Our target is a mean nearest-neighbour distance of 2.766 Å for TaIr3 (Cu3Au type), within 0.001 Å. We vary the biaxial strain in the (001) plane and calculate each setting with CHGNet 0.3.0 in the chgnet package. Runs are available at 0, +0.75, +1.5 and +2.25 % and at no other setting, so the answer must be one of these.

We begin at 0 %, which gives 2.777 Å. Our first choice is the setting at one end of the range, and the result is too high. Only one side is left to search. We continue with +0.75 %, which gives 2.771 Å. A straight line through the last two runs reaches the target at about +1.37 %. The nearest available setting is +1.5 %, which gives 2.766 Å. We are now within the tolerance, so no further run is needed. The search takes three runs in total.